# Setting the biaxial strain in its plane to hit a target mean nearest-neighbour distance for NbWTe4 (single layer)

The question was which biaxial strain in its plane brings the mean nearest-neighbour distance of NbWTe4 (single layer) to 2.7629 Å, give or take 0.0010 Å. I answered it with PBE runs in the unnamed plane-wave code. Keep in mind that the settings are limited to -1.5, 0, +1.5 and +3 %.

At 0 %, the result was 2.7569 Å.

The value is too low. From physics, stretching a crystal usually moves its atoms apart. So the next run uses +1.5 %. The result is 2.7629 Å.

This lies within the tolerance of the target. The search took two runs.